## Finding the pressure at which GaB3P2N2 (Amm2) reaches a given volume per atom

Runs with LDA in VASP were made to find the pressure at which GaB3P2N2 (Amm2) had a volume per atom of 10.044 Å³, within 0.010 Å³. The set of settings at which runs could be made was restricted to 0, 1.5, 3 and 4.5 GPa.

At 3 GPa, the first run gave 9.963 Å³. At this point the result was too low. It is known that pressure lowers the volume per atom. The search therefore moved to 0 GPa, which gave 10.126 Å³.

Following a straight line through the last two points, the target was expected at about 1.5 GPa. The next run, at 1.5 GPa, gave 10.042 Å³. This value was accepted as within the tolerance, which ended the search.